Matching a required Debye temperature within crystals of two elements

Which of 13 crystals of two elements has a Debye temperature of 492.6 K, within 10.0 K? The Debye temperature is calculated with MACE-MPA-0 in MACE for one candidate at a time.

For all candidates, the mean atomic mass is already available, as listed below.

\begin{tabular}{lr}
\hline
candidate & mean atomic mass (u) \\
\hline
Nb2W5 (C2/m) & 157.9 \\
NbO2 (P4\_2/mnm) & 41.6 \\
AlRu (NiAs type) & 64.0 \\
Cu3Ir (Pmm2) & 95.7 \\
Ta5Mo3 (P4/mmm) & 149.1 \\
Nb3In (Pm-3n) & 98.4 \\
NiRh2 (Immm) & 88.2 \\
YHg (CsCl type) & 144.7 \\
NbS (I4\_1md) & 62.5 \\
NaC (I4\_1/acd) & 17.5 \\
MnB2 (P6/mmm) & 25.5 \\
Al2Ru (Fddd) & 51.7 \\
Co2Ir (CdI2 type) & 103.4 \\
\hline
\end{tabular}

Within crystals of two elements, earlier results link a higher mean atomic mass to a smaller value of Debye temperature in most cases. The candidates are chosen accordingly.

1. The first candidate is YHg, with a Debye temperature of 180.2 K.
2. Because the result is too low, AlRu is calculated next. Its mean atomic mass of 64.0 u is lower, and it yields 422.5 K.
3. A linear estimate from the last two results puts the target near a mean atomic mass of 40.7 u. The nearest remaining candidate is NbO2 (41.6 u), which yields 521.0 K.
4. From a linear estimate, the target corresponds to a mean atomic mass of about 48.1 u. The search continues with Al2Ru, whose mean atomic mass of 51.7 u is nearest, and obtains 555.1 K.
5. The result for Al2Ru moved away from the target, against the rule of thumb, so the mean atomic mass does not account for everything. The search continues. To bring the value down, the next candidate is NbS, with a higher mean atomic mass of 62.5 u. Its result is 486.9 K.

With this result the search for a crystal matching 492.6 K is complete.